## Finding the share of Si replaced by Al at which Co3NiSi4 (R3) reaches the wanted lattice parameter a

The task is to find the share of Si replaced by Al giving Co3NiSi4 (R3) a lattice parameter a of 6.230 Å, to within 0.001 Å. Runs are done with PBEsol in VASP. Calculations can be run at 0, 6.25, 12.5 and 25 % and at no other settings.

The first result, at 12.5 %, is 6.221 Å. The value is too low, but a single run cannot tell which way to move. At 0 % we get 6.215 Å. By a straight line through the last two points, the target lies near 31.2 %. At 25 %, the closest available, the result is 6.230 Å. This is within tolerance of the target, so the search ends.